**Which of the films that contain gallium has the band gap I want?**

The question now is which of 13 films that contain gallium has a band gap of 1.134 eV, to within 0.060 eV. I calculate the band gap with PBE in the unnamed code, one candidate at a time.

The table below lists the mean nearest-neighbour distance of every candidate, taken from earlier calculations.

```json
[
  {"candidate": "GaInAsN(11-20)", "crystal structure": "R3m", "film": "7.4 Å", "mean nearest-neighbour distance (Å)": 2.18},
  {"candidate": "Ca3Al2GaSb(100)", "crystal structure": "Imm2", "film": "10.8 Å", "mean nearest-neighbour distance (Å)": 2.85},
  {"candidate": "La2AlGa3Ni2(100)", "crystal structure": "Cmmm", "film": "4.2 Å", "mean nearest-neighbour distance (Å)": 2.53},
  {"candidate": "GaInSe3(11-20)", "crystal structure": "R3c", "film": "13.6 Å", "mean nearest-neighbour distance (Å)": 2.46},
  {"candidate": "Ga2SbAs(11-20)", "crystal structure": "R3m", "film": "10.6 Å", "mean nearest-neighbour distance (Å)": 2.53},
  {"candidate": "GaP(11-20)", "crystal structure": "wurtzite", "film": "5.8 Å", "mean nearest-neighbour distance (Å)": 2.35},
  {"candidate": "BaCaGa4P4(11-20)", "crystal structure": "P-3m1", "film": "5.9 Å", "mean nearest-neighbour distance (Å)": 2.48},
  {"candidate": "Al5GaAs6(10-10)", "crystal structure": "P31m", "film": "6.1 Å", "mean nearest-neighbour distance (Å)": 2.45},
  {"candidate": "AlGa4InN6(010)", "crystal structure": "Cm", "film": "9.8 Å", "mean nearest-neighbour distance (Å)": 1.92},
  {"candidate": "Al2Ga2SbAs3(11-20)", "crystal structure": "R3m", "film": "4.1 Å", "mean nearest-neighbour distance (Å)": 2.45},
  {"candidate": "GaCuS2(100)", "crystal structure": "Pmn2_1", "film": "7.5 Å", "mean nearest-neighbour distance (Å)": 2.25},
  {"candidate": "AlGa4P5(100)", "crystal structure": "Imm2", "film": "7.8 Å", "mean nearest-neighbour distance (Å)": 2.35},
  {"candidate": "Ga5As4P(11-20)", "crystal structure": "R3m", "film": "8.1 Å", "mean nearest-neighbour distance (Å)": 2.43}
]
```

For films that contain gallium, I know from earlier results that the band gap mostly falls as the mean nearest-neighbour distance rises. Where I need a smaller band gap, I pick a candidate whose mean nearest-neighbour distance is larger.

Starting with Ga2SbAs(11-20), I get 0.459 eV. The value falls short, so I look for a smaller mean nearest-neighbour distance and pick GaCuS2(100), at 2.25 Å. Its result is 1.210 eV. Too high, then. I move to GaP(11-20), whose mean nearest-neighbour distance is larger at 2.35 Å, and get 1.151 eV. That is within the tolerance, so this is the crystal I was looking for.